Among 12 crystals of two elements, one with a density of states near the Fermi level of 0.40 states/eV per atom, to within 0.02 states/eV per atom, is sought. Each candidate is calculated in turn with r2SCAN+SOC in the unnamed plane-wave code. Geometries were taken from a prior relaxation with PBE. Known values of the mean atomic mass for all candidates are given below.

| candidate | mean atomic mass (u) |
|---|---|
| W5Mo (Cmmm) | 169.2 |
| NbSi2 (I4/mmm) | 49.7 |
| Pt2Si3 (P6_3/mmc) | 94.9 |
| Ta3Se4 (C2/m) | 122.7 |
| TaN (wurtzite) | 97.5 |
| MoSi2 (I4/mmm) | 50.7 |
| TaN (WC type) | 97.5 |
| Ta3Te4 (C2/m) | 150.5 |
| NaTl (Fd-3m) | 113.7 |
| WP (Pnma) | 107.4 |
| AlAg (R-3m) | 67.4 |
| Rh5Ir (C2/m) | 117.8 |

For crystals of two elements, earlier results link the mean atomic mass to the density of states near the Fermi level: where the mean atomic mass is higher, the density of states near the Fermi level is mostly higher. The choice of candidates follows this. For NbSi2, the first candidate, the density of states near the Fermi level comes out as 0.29 states/eV per atom. This is too low, so a crystal with a higher mean atomic mass is next: AlAg, at 67.4 u. It gives 0.33 states/eV per atom. With the value too low, the next candidate is Pt2Si3, with a higher mean atomic mass (94.9 u). It yields 0.27 states/eV per atom. With Pt2Si3, the result moves the wrong way despite the rule of thumb, so the mean atomic mass does not explain everything. The search proceeds. Since the value is below the target, WP is chosen for its higher mean atomic mass of 107.4 u. Its result is 0.38 states/eV per atom. The search ends with this crystal, which meets the target of 0.40 states/eV per atom after four runs.